**Worked exercise: finding the biaxial strain in the (001) plane that gives Si2GeO6 (C222) a chosen mean nearest-neighbour distance**

Problem: at which biaxial strain in the (001) plane does the mean nearest-neighbour distance of Si2GeO6 (C222) reach 1.643 Å, within 0.001 Å? We answer this with calculations using PBE in CP2K 2026.2. The calculations are limited to the settings -2.4, -1.2, 0, +1.2 and +2.4 %.

The first run is at 0 %. It gives 1.637 Å. We have a value that is too low. It is known that stretching a crystal usually moves its atoms apart. That points the search toward +1.2 %. With +1.2 % we obtain 1.640 Å. From the last two points, a straight line predicts the target at roughly +2.4 %. We choose +2.4 %, which is closest. The result is 1.643 Å. We are done. The setting +2.4 % gives 1.643 Å, which meets the target of 1.643 Å. In total we needed three runs.